Our aim is an in-plane stress of 7.1 GPa for NaLaTi2O6 (I-42m), within 0.8 GPa, by choosing the biaxial strain in the (001) plane. We find the right setting through PBEsol calculations done with GPAW. Only the following settings can be computed: -2.4, -1.2, +1.2 and +2.4 %.

The first run, at -1.2 %, gives -4.0 GPa.

We know that more stretching needs more tensile stress. With the current value too low, this points to +1.2 % as the next setting, and the run there gives 3.8 GPa.

A straight line through the last two runs reaches the target at about +2.2 %. The nearest setting available is +2.4 %, which gives 7.2 GPa.

With this, the target of 7.1 GPa is met within the tolerance, and we stop.